## Determination of the strain along [11-20] under uniaxial stress at which Ga2InN3 (P6_3mc) reaches a target minimum direct gap

Objective: find the strain along [11-20] under uniaxial stress at which the minimum direct gap of Ga2InN3 (P6_3mc) reaches 0.582 eV within 0.005 eV. Each run is an LDA calculation in GPAW. Atomic positions and cell parameters were taken from a preceding r2SCAN relaxation. Runs are available only at the following settings: 0, +1, +2 and +3 %.

First run: setting +3 %, result 0.520 eV. First run: boundary setting, value too low. Consequently only one direction is open. The next run, with +2 %, returns 0.552 eV.

Assuming a linear dependence between the last two runs gives +1.1 %. The closest setting available, +1 %, yields 0.585 eV. The tolerance is met. No further runs are made.